### On the biaxial strain in the (001) plane required for a given in-plane stress of Ni2AuSn (Cmcm)

At what biaxial strain in the (001) plane does the in-plane stress of Ni2AuSn (Cmcm) reach -2.69 GPa, to within 0.60 GPa? This question is addressed here by calculations with PBEsol in VASP. The set of settings at which calculations were possible is limited to -2.4, -1.2, +1.2 and +2.4 %.

Calculated at -2.4 %, the value is -6.52 GPa.

The value obtained so far is too low. Since more stretching needs more tensile stress, the next run uses -1.2 %, which gives -3.01 GPa.

This lies within the tolerance around the target of -2.69 GPa, and the search ends after two runs.